**Which biaxial strain in the (100) plane gives TiGeO4 (Cmmm) the wanted volume per atom**

Runs with PW91 in GPAW determine at which biaxial strain in the (100) plane the volume per atom of TiGeO4 (Cmmm) equals 9.89 Å³, within 0.03 Å³. For this question, the workflow performs runs at -2, -1, 0, +1 and +2 % and at no intermediate setting.

At 0 %, the first calculation yields 10.23 Å³. Because stretching a crystal usually gives it more volume, a result that is too high points to -2 % as the next setting. That run gives 9.90 Å³. That is within the tolerance, which ends the search after two runs.